### Finding the pressure at which CO2 (rutile) reaches a target maximum zone-centre phonon frequency without LO shift

The question is at which pressure the maximum zone-centre phonon frequency without LO shift of CO2 (rutile) reaches 2434.75 cm⁻¹, within 0.80 cm⁻¹. This can be answered with calculations using HSE06+D3 in VASP. Only the following settings can be run: 0, 1.5, 3 and 6 GPa.

The first calculation is at 0 GPa and yields 2431.29 cm⁻¹. At an end of the range, the first value was too low. There is nothing further out to try, so the search steps inward to 1.5 GPa, where the value is 2435.00 cm⁻¹. That falls within the tolerance around the target, which ends the search.